Target: band gap of 4.631 eV (tolerance 0.090 eV). Candidates: 8 crystals that contain sulfur. Method: B3PW91, VASP 6.6.1, one candidate per run. Before the property calculations, each structure was relaxed with HSE06. Mean atomic mass of the candidates, known in advance:

```
candidate           mean atomic mass (u)
Be2Cd3Se4S (I-4m2)                  70.3
ZnS (P6_3mc)                        48.7
MgCdS2 (P3m1)                       50.2
BeS (P4_2/mnm)                      20.5
PtS (P4_2/m)                       113.6
Pt4Se3S (P-1)                      131.2
Pt8SeS7 (P1)                       116.5
Pt2SeS (P4_2)                      125.3
```

In earlier results for crystals that contain sulfur, mean atomic mass and band gap mostly move in opposite directions: a higher mean atomic mass means a smaller band gap. This informs which candidate is tried.

1. Candidate 1: PtS, result 1.529 eV.
2. Since the value is below the target, BeS is chosen for its lower mean atomic mass (20.5 u). Result: 4.691 eV.

The result matches 4.631 eV, so this crystal is the one sought. The search ends after two runs.